**The mean nearest-neighbour distance of Ta (bcc) as a function of shear strain between [001] and [110]: search for the target value**

The shear strain between [001] and [110] at which the mean nearest-neighbour distance of Ta (bcc) reaches 2.830 Å within 0.002 Å is sought. It is determined by r2SCAN calculations with the unnamed code. Only 0, +1.12, +2.25 and +3.38 % are supported as settings for new runs.

At +3.38 %, a value of 2.816 Å is obtained. With the end of the range already tried and found too low, the remaining settings all lay on one side. Of these, +2.25 % was chosen next. It gave 2.831 Å. With this, 2.830 Å is matched within the tolerance after two runs, and the search is closed.